Finding the right Debye temperature among crystals of space group R3

Goal: find which of 11 crystals of space group R3 has a Debye temperature of 289.7 K, within 10.0 K. We calculate the Debye temperature one candidate at a time with SevenNet-l3i5 in SevenNet 0.13.0. Earlier calculations give the mean nearest-neighbour distance for all candidates, collected in this table.

| candidate | mean nearest-neighbour distance (Å) |
|---|---|
| Ni6IrRuSi6Ge2 | 2.3489 |
| TiAlBi2O6 | 2.0202 |
| Y2ScAlO6 | 2.0326 |
| In2CdGeO6 | 2.0175 |
| Sc2GaInSe6 | 2.5882 |
| ZnCdGe2O6 | 1.9516 |
| MgIn2GeO6 | 1.9951 |
| KLiTa2O6 | 2.0276 |
| CaSc2HfO6 | 2.0878 |
| MgZnGe2O6 | 1.9236 |
| TiCd2SnO6 | 2.0462 |

In earlier results for crystals of space group R3, those with a larger mean nearest-neighbour distance mostly showed a lower Debye temperature. So we lean on the mean nearest-neighbour distance when choosing.

The first run is MgZnGe2O6, giving 555.6 K.

Since the value exceeds the target, the next candidate is Ni6IrRuSi6Ge2, whose mean nearest-neighbour distance is larger at 2.3489 Å. Its result is 295.2 K.

This is the crystal we were looking for, found after two runs.